### Search over thickness of a film with (11-20) faces for a set mean nearest-neighbour distance in Cs4CdAsP (R3m)

This brief seeks the thickness of a film with (11-20) faces that brings the mean nearest-neighbour distance of Cs4CdAsP (R3m) to 3.0658 Å within 0.0008 Å, using r2SCAN in the unnamed code. The choice of setting is confined to 6.2, 9.3, 12.4 and 15.5 Å.

Starting at 12.4 Å gives 3.0678 Å.

As the value is too high and the direction is not yet known, the next run is at 15.5 Å. It yields 3.0827 Å.

That moved away from the target. Going the other way, to 9.3 Å, gives 3.0658 Å.

This is within the tolerance, so the search ends.